For Al2GaBN4 (P3m1), the pressure giving a minimum direct gap of 3.561 eV (within 0.020 eV) is determined by PBEsol calculations in VASP. Only the settings 0, 3, 6, 9 and 12 GPa are accessible to the calculations.

A first run at 0 GPa gives 3.404 eV. With the value of the first run too low at the extreme setting, the search can proceed in one direction only. It continues with 6 GPa, giving 3.567 eV. The result meets the target of 3.561 eV within tolerance, so the search stops here, after two runs. An interpolation between runs gives about 5.78 GPa for exactly 3.561 eV.